**A prescribed uniaxial stress for Ge4Se3S (Pm) and the strain along [010] under uniaxial stress required to reach it**

The aim is to find the strain along [010] under uniaxial stress that brings the uniaxial stress of Ge4Se3S (Pm) to 0.496 GPa, within 0.100 GPa. This is done by a sequence of calculations with rev-vdW-DF2 in VASP. The settings open to calculation are restricted to -2, -1, +1 and +2 %.

The first run, at -1 %, gives -0.535 GPa. Because the current result is too low and more stretching needs more tensile stress, the search proceeds to +1 %. The value found there is 0.498 GPa. This value lies within the tolerance of the target, so the search is concluded after two runs.